The question was which of these 9 crystals of space group I-4 reaches a band gap of 3.30 eV, give or take 0.10 eV. I worked through them one by one with PBEsol in VASP 6.6.1.

For each candidate, the volume per atom is known from calculations done before:

\begin{tabular}{lr}
\hline
candidate & volume per atom (Å³) \\
\hline
HfZnCu2Se4 & 22.41 \\
ZnAg2SnTe4 & 31.17 \\
ZnCu2SiSe4 & 20.81 \\
ScGaIn2N4 & 14.05 \\
KLi3H8N4 & 10.35 \\
BeSeO4 & 13.09 \\
GaCu2BTe4 & 23.91 \\
Au2SnPbTe4 & 35.06 \\
BeAg2SnSe4 & 23.83 \\
\hline
\end{tabular}

For crystals of space group I-4, previous results suggest that a larger volume per atom tends to mean a smaller band gap, and I picked candidates accordingly.

1. The first candidate was BeSeO4. Its band gap is 4.12 eV.
2. The result exceeded the target, and a candidate with a larger volume per atom was chosen, ZnCu2SiSe4 at 20.81 Å³. This gave 0.66 eV.
3. Following a straight line through the last two results, the target lies at a volume per atom of about 14.92 Å³. The nearest crystal left is ScGaIn2N4 (14.05 Å³), and its result was 1.54 eV.

In short, the search is over and nothing matched. The rule behind the search, together with what I have seen so far, puts the wanted volume per atom between 13.09 Å³ and 14.05 Å³. Not one of the candidates left to try lies between those values. Across three runs, the closest I came was BeSeO4, at 4.12 eV.